### A search among crystals that contain silver for a chosen Debye temperature

Which of 10 crystals that contain silver has a Debye temperature of 398 K, within 10 K? To find out, the Debye temperature is calculated with SevenNet-l3i5 in SevenNet for one candidate at a time.

The following table gives the mean nearest-neighbour distance for each candidate. All values come from earlier calculations.

| candidate | structure | mean nearest-neighbour distance (Å) |
|---|---|---|
| Zr4Ti4CdAg3 | I4mm | 2.90 |
| GaCuAgPt | Pmmm | 2.66 |
| TaAg2SbO6 | R-3 | 2.09 |
| Al4Ag3AuO8 | Imm2 | 1.98 |
| AlGaAg2S4 | I-4 | 2.36 |
| NaAgSe | P4/mmm | 2.85 |
| ZnNiAgPd | Cm | 2.68 |
| NiCuAg2Sn4 | C2/m | 2.65 |
| Li2Zn2AgAu | P-6m2 | 2.61 |
| Ca2AgO3 | C2/m | 2.25 |

To guide the choice, we rely on earlier results for crystals that contain silver: in these, a larger mean nearest-neighbour distance is mostly found together with a lower Debye temperature.

1. The search opens with NaAgSe, which gives 164 K.
2. This is too low, so the next candidate should have a smaller mean nearest-neighbour distance. We take TaAg2SbO6, with a mean nearest-neighbour distance of 2.09 Å, and obtain 433 K.
3. Drawing a straight line through the last two results, we expect the target near a mean nearest-neighbour distance of 2.19 Å. The closest remaining candidate is Ca2AgO3 (2.25 Å), which yields 431 K.
4. Too high. Following the rule of thumb, we move to a larger mean nearest-neighbour distance and calculate AlGaAg2S4 (2.36 Å), which gives 248 K.

Here the search stops with no hit. The rule behind the search, applied to the results gathered so far, calls for a mean nearest-neighbour distance between 2.25 Å and 2.36 Å. No candidate left untried lies between these bounds. The best result obtained is still that of Ca2AgO3, which gave 431 K.